The task is to find the pressure at which Ta (bcc) has a density of 16.691 g/cm³, to within 0.030 g/cm³, using calculations with PBE in Quantum ESPRESSO. The set of possible settings is fixed: runs can be made at 0, 2, 4, 6 and 8 GPa, but not at any other value.

At 0 GPa, where we start, the calculation gives 16.425 g/cm³.
Our current result is too low, and we know that pressure raises the density. This tells us which side of the range to search, and the next run, with 2 GPa, gives 16.593 g/cm³.
If we draw a straight line through the two most recent results, it meets the target near 3.2 GPa. We therefore run at 4 GPa, the closest setting we can use, and get 16.756 g/cm³.
No available setting meets the target of 16.691 g/cm³. It lies between the results for the neighbouring settings 2 GPa and 4 GPa, yet both miss it by more than the tolerance allows. Of these, 4 GPa comes closest with 16.756 g/cm³, while linear interpolation between them places the target at roughly 3.2 GPa.